## Finding a wanted band gap among crystals of three elements

Among 8 crystals of three elements, one with a band gap of 2.296 eV is sought. The tolerance is 0.100 eV. Candidates are calculated one after the other with r2SCAN0 in VASP. The crystal structures were relaxed beforehand with r2SCAN+rVV10. Known values of the mean atomic mass for the candidates are these.

```
candidate         mean atomic mass (u)
BiFeO3 (P4mm)                       63
W4TeS7 (R3m)                        91
GeSnSe2 (P2_1/c)                    87
GeSnSe2 (P2_1/m)                    87
SnSb2Te4 (C2/m)                    125
LaFeO3 (P4mm)                       49
Mo4TeS7 (R3m)                       61
ScFeO3 (P4mm)                       30
```

Among crystals of three elements, a higher mean atomic mass mostly goes with a smaller band gap. Earlier results show this. The choice of candidate follows from it.

The first candidate is LaFeO3. Its band gap comes out at 5.011 eV. This lies above the target. The search moves to a higher mean atomic mass. The candidate is W4TeS7 (91 u), and it gives 2.354 eV. It matches the target of 2.296 eV. The search stops after two runs.